Adjusting pressure to reach a target lattice parameter c for TiAl (P4/mmm)

This section determines the pressure for which the lattice parameter c of TiAl (P4/mmm) is 3.948 Å within 0.004 Å. All runs use LDA in Quantum ESPRESSO. Runs are available at 0, 2, 4, 6 and 8 GPa and at no intermediate or further settings.

A first run at 0 GPa results in 4.003 Å. Because pressure usually shortens the lattice parameters, a value that is too high indicates which side to search. The next setting was 4 GPa, and the result was 3.964 Å. A straight line through the last two runs reaches the target at about 5.6 GPa. The nearest available setting is 6 GPa, which gives 3.946 Å. Since this is close enough to 3.948 Å, the search is complete.